## Control of the pressure to set the band gap of H5SeC9ClO (P-1)

Objective: the pressure at which H5SeC9ClO (P-1) has a band gap of 0.87 eV, to within 0.01 eV. Method: rVV10 as implemented in the unnamed code. Calculations are available only at the following settings: 0, 1, 2 and 4 GPa.

An initial run at 2 GPa gives 0.96 eV.

Since the value is too high and its dependence on the setting is unknown, a second point at 4 GPa is calculated: 0.87 eV. As this is within tolerance of the target value, no further runs are needed.